Searching among films that contain indium for a wanted ionisation energy

We want to find, among 9 films that contain indium, a crystal with an ionisation energy of 6.266 eV, allowing 0.050 eV either way. The ionisation energy is calculated for one candidate after another with HSE06@PBE in GPAW 26.7.0. The structures used here were relaxed beforehand with PBEsol, another method.

Earlier calculations give the band gap for every candidate, as shown in the following table.

```
candidate           crystal structure                     film  band gap (eV)
Na2In3AgS6(010)                  C2/m                   17.0 Å          2.156
Al3InO6(0001)                       –   9 Å, In at the surface          3.595
Sr2InPO6(110)                   Fm-3m                    8.2 Å          1.728
Al4Ga3In2N9(010)                    –  14 Å, In at the surface          1.273
AlGaInAs3(110)                 C222_1                   16.5 Å          0.766
NaInS2(11-20)                    R-3m                    7.6 Å          3.282
Ga2InP3(100)                    I-4m2                    3.9 Å          2.350
Al5InSeC3S2(10-10)                  –  10 Å, In at the surface          1.720
Al3In2AsP4(100)                  Imm2                    8.0 Å          2.055
```

A useful pattern from earlier results: among films that contain indium, a larger band gap mostly comes with a higher ionisation energy. We will use this as a guide.

We start with Na2In3AgS6(010). The calculation gives 5.591 eV.

Since the value falls short, we look for a larger band gap. NaInS2(11-20) has 3.282 eV, and its result is 6.406 eV.

We are above the target, so we go to Ga2InP3(100), whose band gap of 2.350 eV is smaller. This gives 5.736 eV.

The search is now finished, and it has not found the crystal we were after. From the rule behind the search and the values computed so far, the band gap should fall between 2.350 eV and 3.282 eV. Checking the remaining candidates shows that none of them is in this range. The nearest result came from NaInS2(11-20), at 6.406 eV.